In this part I wanted to find out which of 10 crystals of space group Pnma has a band gap of 4.6 eV, within 0.2 eV. I calculated the band gap for one candidate at a time with HSE06 in VASP. The crystal structures used here had already been relaxed with rev-vdW-DF2.

I started from the known mean atomic mass of the candidates, listed below.

```
candidate	mean atomic mass (u)
MoS3	48
GeF2	37
BePbF4	49
MoSe3	83
MoO3	36
BeGeF4	26
SnS	75
LiCoPO4	23
Sn2S3	67
GeO	44
```

For crystals of space group Pnma, earlier results suggest that the band gap is mostly smaller when the mean atomic mass is higher. I used this rule to pick candidates.

For SnS, the first candidate, I got a band gap of 1.3 eV. This was too low, so I chose a crystal with a lower mean atomic mass next: MoS3, whose mean atomic mass is 48 u. It gave 1.4 eV. Because the result was too low, I looked for a lower mean atomic mass and chose LiCoPO4 at 23 u. I got 4.7 eV. That meets the target of 4.6 eV within the tolerance, so this is the crystal I wanted, found after three runs.